The goal was to identify which of 12 crystals that contain silicon has a minimum direct gap of 6.38 eV to within 0.20 eV. For this purpose, the minimum direct gap was calculated with r2SCAN in GPAW 26.7.0, one candidate after another. The geometries underlying these results were relaxed with PBE in a preceding step. The table below gives the known mean atomic mass for every candidate.

```
candidate	structure	mean atomic mass (u)
MgSiSb2	Pna2_1	73.98
Si3SnO8	Immm	27.58
SnSiO4	Cmmm	35.13
ZrSiO4	P6_3mc	30.55
Si2As2O	Cmc2_1	44.40
ZnSiN2	R3m	30.37
Si2SnCO8	P3	26.24
YNbSi2O8	I-4m2	30.50
SiGe	R-3m	50.36
SiO2	P6_222	20.03
Si4Ge	Cm	36.99
Si3Sn	R3m	50.74
```

For crystals that contain silicon, a higher mean atomic mass has mostly been found alongside a smaller minimum direct gap in earlier results, which informed the order in which candidates were examined. The first candidate, MgSiSb2, gives a minimum direct gap of 1.27 eV. As the value lies below the target, the search continued with SnSiO4, which has a lower mean atomic mass of 35.13 u and gives 2.58 eV. This is below the target, so we turned to a crystal with a lower mean atomic mass, namely SiO2 (20.03 u), which gives 6.40 eV. This candidate is accordingly the crystal in question, which brought the search to an end.